Using PBE+D3(BJ) in CP2K, we will search for the number of layers at which the minimum direct gap of CuI (P3m1) comes to 1.781 eV, allowing a deviation of 0.020 eV. Before you choose, check which settings are available. The calculations exist only for 1, 2, 3 and 4 layers.

The first calculation, at 4 layers, gives 1.598 eV. Because we started at an extreme setting and the result was too low, there is only one direction left to go. Next comes 2 layers, which gives 1.769 eV. That is within the tolerance of the target, so the search is finished.